### Finding a given transverse speed of sound among crystals that contain oxygen

The target is a transverse speed of sound of 2.368 km/s, within 0.090 km/s. The candidates are 8 crystals that contain oxygen. They are calculated one after the other with PBEsol in the unnamed plane-wave code.

The table lists the volume per atom of each candidate from earlier calculations.

```
candidate,structure,volume per atom (Å³)
Li4TaV2BiO12,R3,10.124
Ba3Zr2HfO9,P-3m1,14.533
Na2SnO2,P2_12_12_1,16.350
InWO3,cubic perovskite,12.435
ZrGe2O6,P-31m,10.471
GaInO3,R32,11.182
Mg2VO3,C2/m,9.319
MgO,rock salt,9.355
```

For crystals that contain oxygen, volume per atom and transverse speed of sound mostly move in opposite directions in earlier results. A larger volume per atom thus points to a lower transverse speed of sound. This rule is limited to crystals that contain oxygen.

We start with Li4TaV2BiO12, which gives 2.997 km/s. Too high. Next comes GaInO3, whose volume per atom is larger at 11.182 Å³. Its result is 3.294 km/s. GaInO3 does not follow the rule of thumb. Its result lies further from the target. The volume per atom is clearly not the only factor, and the search goes on. Since the result is too high, the next choice is Ba3Zr2HfO9, with a larger volume per atom of 14.533 Å³. The calculation gives 3.794 km/s. With Ba3Zr2HfO9, the value went the wrong way. The volume per atom alone does not decide the outcome. We go on. Since the result is too high, the next choice is Na2SnO2, with a larger volume per atom of 16.350 Å³. The calculation gives 2.423 km/s. Its result meets the target of 2.368 km/s. This crystal is the answer.